## Worked example: searching films with (010) faces for a given ionisation energy

Among 11 films with (010) faces, we search for one with an ionisation energy of 5.167 eV within 0.060 eV, calculating each candidate separately with LDA in GPAW 26.7.0. The band gap of each candidate is known from earlier calculations and is listed in the table below.

\begin{tabular}{lrrr}
\hline
candidate & crystal structure & film & band gap (eV) \\
\hline
AlInCu2O4(010) & C2/m & 6.0 Å & 0.54 \\
ZnCdSb3I(010) & Cc & 15.0 Å & 0.38 \\
K2PtS2(010) & Immm & 10.3 Å & 0.15 \\
Ga2S3(010) & Cc & 6.3 Å & 1.90 \\
ZnCdHgS3(010) & Imm2 & 5.9 Å & 1.31 \\
Ga3AsP2(010) & Imm2 & 17.5 Å & 0.79 \\
Bi3SbTe5Se(010) & Cm & 4.3 Å & 0.98 \\
Bi3SbTe4S2(010) & Cm & 8.4 Å & 0.38 \\
BiSb3Te4S2(010) & Cm & 8.3 Å & 0.83 \\
ZnCd2Te2S(010) & Imm2 & 6.5 Å & 0.84 \\
BiSeI(010) & Pnma & 4.2 Å & 1.74 \\
\hline
\end{tabular}

Earlier results for films with (010) faces show that those with a larger band gap mostly have a higher ionisation energy. This guides the choice of the next candidate.

Starting with K2PtS2(010), the calculation gives an ionisation energy of 4.273 eV.

To bring the value up, the next candidate has a larger band gap: ZnCd2Te2S(010) (0.84 eV). It returns 5.205 eV.

This is the crystal we were looking for, so the search ends.